This study searches among 8 crystals that contain indium for one with a formation energy of −0.5171 eV/atom, to within 0.0200 eV/atom, calculating candidates one by one with PBEsol in VASP 6.6.1. The volume per atom of each candidate is already known from earlier calculations and is listed in the table below.

\begin{tabular}{lrr}
\hline
candidate & structure & volume per atom (Å³) \\
\hline
In5AgS8 & F-43m & 22.6 \\
Al2In2SbAs3 & Fmm2 & 26.9 \\
AlIn4SbAs2P2 & C2 & 26.9 \\
Ga2In4As5N & C2 & 23.7 \\
Al2GaInSe6 & P-3m1 & 23.5 \\
AlInSbAs & Ima2 & 28.5 \\
Al2GaIn5Sb2As6 & Pm & 27.6 \\
Li4VInO6 & Cm & 11.6 \\
\hline
\end{tabular}

Earlier results for crystals that contain indium show that those with a larger volume per atom mostly have a higher formation energy. This trend guides the choice of the next candidate.

The first candidate is Ga2In4As5N, and its formation energy comes out as −0.1290 eV/atom. As the result exceeds the target, we turn to a crystal with a smaller volume per atom, namely In5AgS8 (22.6 Å³), which yields −0.5585 eV/atom. A straight line through the last two results puts the target at a volume per atom of about 22.7 Å³. Of the candidates left, Al2GaInSe6 (23.5 Å³) comes nearest, and it gave −0.5311 eV/atom. Its result matches the target of −0.5171 eV/atom within the tolerance, so the search stops after three runs with this crystal.